### A screen of crystals of four elements for a given elastic constant C44

This record asks which of 13 crystals of four elements has an elastic constant C44 of 24 GPa, to within 2 GPa. The elastic constant C44 is calculated for one candidate at a time with MACE-MPA-0+D3(BJ) in MACE 0.3.16. Previous calculations supply the formation energy of each candidate, shown in the table that follows.

```
candidate    structure  formation energy (eV/atom)
YInCO           P6_3mc                      -1.210
Ba2YNbO6        P4/mmm                      -3.215
GaInSeS          P-6m2                      -0.565
Hf2TiSnO8        I-42m                      -3.096
Hf2TiNbO8        I-42m                      -3.315
LaGaB2O6            R3                      -2.759
ZnHgTeSe           R3m                      -0.275
GaIn3Te2S2        P3m1                      -0.390
Ga2Tl2TeSe3       P3m1                      -0.306
ZrAl2PbO6       P4/mmm                      -2.712
In2CuAgS4        P-4m2                      -0.511
BaHfP2O8         P-3m1                      -3.094
LaIn2AsO6        P-3m1                      -1.946
```

Among crystals of four elements, a higher formation energy has mostly gone with a lower elastic constant C44 in earlier results. The search used this as a guide. First candidate: ZrAl2PbO6, 132 GPa. The value is above the target, so ZnHgTeSe is chosen for its higher formation energy of -0.275 eV/atom. Its result is 12 GPa. Taking the last two results as points on a straight line places the target at a formation energy near -0.519 eV/atom. With -0.511 eV/atom, In2CuAgS4 is the nearest remaining candidate. It gives 23 GPa. The result lies within the tolerance, which makes this the crystal being looked for.